The target was a volume per atom of 8.180 Å³ for LiF (rock salt), within 0.030 Å³, reached by varying the biaxial strain in the (111) plane. The calculations used PET-MAD-S 1.6 in UPET. Runs were possible only at -2, -1, 0, +1 and +2 %.

Run 1 was made at 0 % and gave 8.032 Å³.

The last value came out too low. As stretching a crystal usually gives it more volume, the appropriate side was clear, and +1 % produced 8.162 Å³.

As this lay within the tolerance, the search stopped here, having used two runs.